The question addressed here is at which biaxial strain in the (001) plane the mean nearest-neighbour distance of BiSb3Te2Se4 (Pm) reaches 2.866 Å, within 0.001 Å, and it is answered by PBE+D3(BJ) calculations in Quantum ESPRESSO. Calculations are available only at 0, +0.8, +1.6 and +2.4 %, so the answer can be given only in terms of these settings.

The first run, at 0 %, gives 2.855 Å. It is established that stretching a crystal usually moves its atoms apart. As the value found up to this point is too low, the search continued at +0.8 %, where the calculation gave 2.860 Å.

A linear estimate from the two latest runs gives about +1.76 % for the target, and the nearest available setting, +1.6 %, produces 2.866 Å. The result is thus within the tolerance, which concludes the search after three runs.